Finding the biaxial strain in the (001) plane that gives ZrMo2 (cubic Laves) a target density

We look for the biaxial strain in the (001) plane at which ZrMo2 (cubic Laves) has a density of 8.737 g/cm³, within 0.010 g/cm³, and run EAM calculations in LAMMPS 22 Jul 2025 to find it. For this question, the data set offers runs at -0.8, 0, +0.8 and +1.6 % and nowhere else.

The first run, at 0 %, gives 8.664 g/cm³.

So far the result is too low. Because stretching a crystal usually lowers its density, the next run uses -0.8 % and obtains 8.738 g/cm³.

This value falls within the tolerance of the target, so the search ends here after two runs.